## Finding a crystal with a set mean nearest-neighbour distance among crystals that contain yttrium

Among 11 crystals that contain yttrium, one with a mean nearest-neighbour distance of 2.3218 Å is sought. The tolerance is 0.0400 Å. Candidates are calculated one after another with MACE-MPA-0 in MACE 0.3.16. The following table gives the mean atomic mass of each candidate, known beforehand.

| candidate | structure | mean atomic mass (u) |
|---|---|---|
| YCO | C2/m | 39 |
| YCuAs2 | P4/nmm | 76 |
| CeYNi6B4 | P6/mmm | 52 |
| LuYSc2O6 | Imm2 | 45 |
| LaY2ScO6 | R3 | 46 |
| YAl3PN3 | Cm | 30 |
| YSc2AlN4 | C2/m | 33 |
| YPt | Pnma | 142 |
| Y2Sc2AlInSb6 | P2/m | 95 |
| Y3TaO7 | Cmme | 51 |
| YZrHf2 | P-6m2 | 134 |

Within crystals that contain yttrium, the mean nearest-neighbour distance is mostly larger where the mean atomic mass is higher. This rule from earlier results directs the search. A first calculation for LuYSc2O6 yields a mean nearest-neighbour distance of 2.1159 Å. This result is too low. A crystal with a higher mean atomic mass is therefore next. This is CeYNi6B4, with a mean atomic mass of 52 u. It gives 2.2612 Å. The value is below the target. The next candidate should have a higher mean atomic mass. YCuAs2 has 76 u, and it gives 2.6906 Å. The mean atomic mass of the wanted crystal is expected between 52 u and 76 u. This follows from the results so far and the rule used in the search. No untried candidate falls between these values. The search closes after three runs. The nearest result is that of CeYNi6B4, at 2.2612 Å.